At which pressure does GaN (wurtzite) have an effective hole mass of 0.44 mₑ, to within 0.01 mₑ? Calculations with LDA (VWN) in FLEUR are used to answer this. All structures come from an earlier relaxation with PBEsol. The available settings are 0, 4, 8 and 12 GPa, and runs at settings in between are not possible.

At 12 GPa, the first result is 0.51 mₑ. Starting from an end setting gave a result that is too high. The search therefore proceeds in the one direction left open, to 8 GPa, where the result is 0.46 mₑ. The last change moved toward the target without reaching it, and 4 GPa, further on, gives 0.44 mₑ. This lies within the tolerance, so the search ends here.